## Bi3Sb (Cm): density against strain along [100] under uniaxial stress

Exercise: at which strain along [100] under uniaxial stress does the density of Bi3Sb (Cm) reach 8.617 g/cm³, within 0.005 g/cm³? We answer this with PBE calculations in VASP 6.6.1. Consider only 0, +0.75, +1.5 and +2.25 %, since runs at any other setting are not possible here.

At 0 %, the calculation yields 8.715 g/cm³.

The value so far is too high. Since stretching a crystal usually lowers its density, the next setting is +1.5 %. It gives 8.649 g/cm³.

A straight line through the last two runs reaches the target at about +2.23 %. The nearest available setting is +2.25 %, which gives 8.614 g/cm³.

The result is within the tolerance of the target value, so no further run is needed. The search took three runs.